Selection of a crystal from crystals that contain lead by its band gap

Which of 10 crystals that contain lead reaches a band gap of 1.6 eV? A deviation of up to 0.1 eV is accepted. The candidates are calculated one after the other, using HSE06@PBE in GPAW. The geometries come from a prior relaxation with PBE.

The table lists the known mean atomic mass of each candidate.

```
candidate   structure  mean atomic mass (u)
NbInPb2O6      P4/mmm                    72
HfSnPb2O6        I4/m                    81
TaAlPb2O6        Pmm2                    72
Ta2PbO6            R3                    74
Li2Nb2PbO7     I4/mmm                    43
Rb2SnPbI6      P4/mmm                   126
Cs2SnPbI6      P4/mmm                   135
Zn3PbTe4         P3m1                   114
ZnPbSeS           R3m                    96
BaHf2PbO6        Amm2                    80
```

Earlier results cover crystals that contain lead. Within this group, the band gap is mostly smaller when the mean atomic mass is higher. This trend guides the next choice.

NbInPb2O6 is calculated first. It gives 2.9 eV.

Since the value is too high, ZnPbSeS follows. Its mean atomic mass of 96 u is higher. The calculation gives 1.6 eV.

The tolerance is met. This crystal is the result of the search.